The problem is to find which of 11 crystals that contain barium has a mean nearest-neighbour distance of 3.350 Å, within 0.040 Å. The mean nearest-neighbour distance is calculated with PET-OMat-S in UPET, for one candidate at a time.

The known values of the mean atomic mass for the candidates are given in the following table.

| candidate | structure | mean atomic mass (u) |
|---|---|---|
| Ba2ZrPbO6 | P4/mmm | 66.9 |
| Ba2ZrMnO6 | P4/mmm | 51.7 |
| Ba2NiB6O12 | R-3 | 28.1 |
| Ba2CuWO6 | Fm-3m | 61.8 |
| Ba3PN | Pm-3m | 91.4 |
| CsBaBr3 | Pnma | 102.0 |
| BaNi3O4 | Cmmm | 47.2 |
| Ba2ZnN2 | I4/mmm | 73.6 |
| Ba2GeO4 | I4/mmm | 58.8 |
| BaSrZr2O6 | Pmm2 | 50.3 |
| Ba2Mn2Sb2O | P6_3/mmc | 92.0 |

For crystals that contain barium, earlier results indicate that the mean nearest-neighbour distance is mostly larger where the mean atomic mass is higher. The choice of candidate is guided accordingly. We begin with Ba2Mn2Sb2O, for which the calculation gives 2.615 Å. The result falls short of the target. We therefore turn to CsBaBr3, whose mean atomic mass is higher at 102.0 u, and obtain 3.325 Å. The result matches the target of 3.350 Å within the tolerance, so this is the crystal we were looking for.